### CoPd (R-3m): pressure for a specified Fermi velocity

Task: find the pressure at which the Fermi velocity of CoPd (R-3m) reaches 3.59 ×10⁵ m/s, within 0.01 ×10⁵ m/s. Calculations with PBEsol in SIESTA 5.4.2 answer this. The answer must come from runs at 0, 3, 6, 9 and 12 GPa, since these are the only settings that can be computed.

A first calculation at 0 GPa yields 3.57 ×10⁵ m/s.

The opening run at the end of the available range fell short of the target. With one side excluded, 3 GPa is tried next. It gives 3.63 ×10⁵ m/s. Look at 0 GPa and 3 GPa. No other setting lies between them. The target of 3.59 ×10⁵ m/s falls between their results. But both results miss the tolerance. So the search ends with 0 GPa as the closest, at 3.57 ×10⁵ m/s. Drawing a straight line between the two results gives about 1.0 GPa.